# Adjusting biaxial strain in the (11-20) plane to reach a set mean nearest-neighbour distance in Ca2PI (R-3m)

Runs with PBEsol in CP2K 2026.2 were made to find the biaxial strain in the (11-20) plane at which Ca2PI (R-3m) had a mean nearest-neighbour distance of 2.973 Å, within 0.003 Å. The workflow allowed runs at -2.4, -1.6, -0.8 and 0 % and at no other settings.

A first calculation was made at -2.4 %. The result was 2.911 Å.

The current value was too low, and stretching a crystal usually moves its atoms apart. Accordingly, -1.6 % was chosen as the next setting. Its run gave 2.932 Å.

From the last two runs, a linear estimate placed the target near -0.04 %. The nearest available setting, 0 %, gave 2.973 Å.

This met the tolerance, and no further runs were needed. In total, three runs were made.